To find where the volume per atom of MoSeS (P-6m2) comes to 17.576 Å³, within 0.060 Å³, we vary the biaxial strain in the (0001) plane and calculate each setting with LDA in GPAW 26.7.0. Each candidate setting must come from this list: -2, -1, 0, +1 and +2 %.

Starting at -1 %, we get 17.811 Å³. The value so far is too high. Since stretching a crystal usually gives it more volume, the next run moves to -2 %, which gives 17.535 Å³. That meets the target of 17.576 Å³ within the tolerance, so no further runs are needed. Exactly 17.576 Å³ would come, by interpolation between the runs, at about -1.85 %.